A density of 3.423 g/cm³, within 0.100 g/cm³, is the target for a search among 12 crystals that contain arsenic. Each candidate is calculated in turn with PW91 in SIESTA 5.4.2. For every candidate, the mean atomic mass is available in advance, as listed here.

| candidate | structure | mean atomic mass (u) |
|---|---|---|
| Al4Ga3Sb5As2 | R3m | 77 |
| MgPtAs2 | R3m | 92 |
| In3AsP2 | Imm2 | 80 |
| Al2AsP | P-4m2 | 40 |
| Mg3As2 | P-3m1 | 45 |
| KMgAs | P4/nmm | 46 |
| Y2BeAs2Te | P-6m2 | 77 |
| AlIn3BiAs3 | Amm2 | 101 |
| ScTaIn2As2 | F222 | 101 |
| Al2InAsN2 | P3m1 | 45 |
| Sr3Zn6Sb2As4 | C2/m | 80 |
| ZrAs | rock salt | 83 |

Earlier results for crystals that contain arsenic show that those with a higher mean atomic mass mostly have a higher density. For crystals that contain arsenic, this is used to guide the choice. A value of 2.951 g/cm³ is calculated for the first candidate, Al2AsP. As the last value lies below the target, Mg3As2, with a higher mean atomic mass of 45 u, follows. It yields 3.366 g/cm³. This result is close enough to 3.423 g/cm³, and the crystal is taken as the one sought. In total, two runs were made.